So here's the problem: for Ti3VO8 (C222), what share of Ti replaced by Hf gives a density of 7.7 g/cm³, to within 0.2 g/cm³? We'll work it out with PBEsol calculations in VASP 6.6.1. We can only run the calculation at a fixed set of settings, namely 0, 33.3, 66.7 and 100 %.

Starting at 66.7 %, the result is 6.5 g/cm³. That's too low, but one run doesn't tell us which way to go, so we try 0 % next. It gives 4.0 g/cm³. A straight line through the last two results hits the target at roughly 99 %. The nearest setting to that is 100 %, which gives 7.6 g/cm³. This is close enough to the target of 7.7 g/cm³, and we can stop.

Here are all the runs described above, in the order they were made.

```
share replaced (%)  density (g/cm³)
66.7                            6.5
0                               4.0
100                             7.6
```